Problem: which of 10 crystals that contain bismuth has a volume per atom of 19.95 Å³, within 0.60 Å³? The volume per atom is calculated with PBE in CP2K 2026.2, one candidate at a time.

Known in advance is the mean atomic mass of every candidate:

| candidate | structure | mean atomic mass (u) |
|---|---|---|
| ZnBiF6 | R-3 | 48.54 |
| Cu3BiS3 | R-3 | 70.83 |
| Sc3BiSe2O4 | Amm2 | 56.58 |
| YBiTeO2 | I4mm | 91.50 |
| Ba2BiSbO6 | C2/m | 70.14 |
| CaBi2 | Cmcm | 152.68 |
| SnPbBi2O6 | P4/mmm | 83.99 |
| InBi | P4/nmm | 161.90 |
| Bi4TeSO4 | P4/nmm | 105.96 |
| GaBiO3 | R32 | 65.34 |

For crystals that contain bismuth, earlier results suggest that a higher mean atomic mass mostly comes with a larger volume per atom. The candidates are picked with this in mind.

Starting with Ba2BiSbO6, the result is 16.70 Å³. That is too low, so a crystal with a higher mean atomic mass comes next: YBiTeO2, with a mean atomic mass of 91.50 u. It gives 20.21 Å³. That matches the target of 19.95 Å³, and the search stops after two runs.